Which of 15 crystals that contain gallium has a maximum zone-centre phonon frequency without LO shift of 721.2 cm⁻¹, within 20.0 cm⁻¹? The maximum zone-centre phonon frequency without LO shift is calculated for one candidate at a time, with PET-MAD-S 1.6 in UPET 0.3.1.

We start from earlier calculations. They give the following mean nearest-neighbour distance for the candidates.

| candidate | structure | mean nearest-neighbour distance (Å) |
|---|---|---|
| GaIn2BiSb2 | Imm2 | 2.775 |
| GaSnSbS4 | I-4m2 | 2.583 |
| YAlGa2N4 | Pm | 1.941 |
| Al3GaB2P6 | Cm | 2.147 |
| Ga2BSb2As | P3m1 | 2.355 |
| GaSb2As2P | I-4m2 | 2.602 |
| Ga4Sb2AsP | P3m1 | 2.490 |
| AlGaS3 | Cc | 2.234 |
| Ga6InSb7 | R3m | 2.666 |
| Al3Ga4InSb8 | R3m | 2.673 |
| Al3GaB2N6 | P3m1 | 1.727 |
| YGaN2 | P3m1 | 2.021 |
| Al5GaN6 | P31m | 1.893 |
| Sr2VGaO6 | P4/mmm | 2.035 |
| GaB2SbAs2 | P3m1 | 2.146 |

A rule from earlier results applies to crystals that contain gallium. Those with a larger mean nearest-neighbour distance mostly have a lower maximum zone-centre phonon frequency without LO shift. So the mean nearest-neighbour distance guides the choice. Candidate one is GaB2SbAs2. Its calculated maximum zone-centre phonon frequency without LO shift is 647.1 cm⁻¹. That is too low. So a crystal with a smaller mean nearest-neighbour distance comes next: Sr2VGaO6, whose mean nearest-neighbour distance is 2.035 Å. It gives 729.7 cm⁻¹. That is close enough to 721.2 cm⁻¹. The search ends after two runs.